**Mean nearest-neighbour distance of crystals of space group P4/mmm that contain ruthenium: search for a set value**

We seek, among 12 crystals of space group P4/mmm that contain ruthenium, one whose mean nearest-neighbour distance is 2.584 Å within 0.030 Å, calculating the mean nearest-neighbour distance of one candidate at a time with PBEsol in VASP 6.6.1.

Known in advance, the mean atomic mass of every candidate:

```
candidate   mean atomic mass (u)
Cr2PdRu                       78
Co2NiRuSi8                    42
Ti3AlRu2                      62
BaRu2Sb2S                    103
Ga2CoRu                       75
CsGaRu2O6                     50
FeRuSi4                       45
TiRuBi2O6                     66
Ba2TiRuO6                     52
Nb2PtRu                      120
Ta3Ru                        161
La3Al2RuO9                    48
```

In earlier results for crystals of space group P4/mmm that contain ruthenium, the mean nearest-neighbour distance is mostly larger where the mean atomic mass is higher. This is used to select among the candidates.

1. For CsGaRu2O6, the first candidate, the mean nearest-neighbour distance is 1.960 Å.
2. Too low. Next candidate, higher in mean atomic mass: Nb2PtRu (120 u), with 2.751 Å.
3. Linear estimate from the last two results: mean atomic mass about 105 u. Closest remaining candidate: BaRu2Sb2S, at 103 u. Result: 2.606 Å.

This meets the target of 2.584 Å, so the search ends with this crystal.